### Pressure needed for a given minimum direct gap in Al2O3 (R-3c)

Which pressure gives Al2O3 (R-3c) a minimum direct gap of 8.25 eV, to within 0.04 eV? HSE06@PBE runs in GPAW settle this. The geometries come from a prior relaxation with PBEsol. Runs are possible only at the following settings: 0, 5, 10 and 15 GPa.

The first run, at 0 GPa, gives 7.98 eV. Since the first run sat at one end of the range and came out too low, only the settings on the opposite side are left. 5 GPa is next and gives 8.24 eV. That is within the tolerance. The search stops here, after two runs.